W (bcc): setting the volume per atom by strain along [110] under uniaxial stress

Our goal here: a volume per atom of 15.953 Å³ for W (bcc), within 0.007 Å³, by choosing the right strain along [110] under uniaxial stress. All runs are done with r2SCAN in GPAW. Runs can only be done at the following settings: -1.5, -1, -0.5 and 0 %.

Our starting point is 0 %, with a result of 15.968 Å³. It helps to remember that stretching a crystal usually gives it more volume. Our value is too high, so -1 % is the next setting on the right side, and it gives 15.895 Å³. Since the target falls between the runs at -1 % and 0 %, the next run is at -0.5 %, between the two. The result is 15.931 Å³. The search ends without a match. The results for -0.5 % and 0 %, which sit next to each other, bracket the target of 15.953 Å³, yet both miss it by more than the tolerance. 0 % is closer, at 15.968 Å³, and a linear estimate puts the target at about -0.20 %.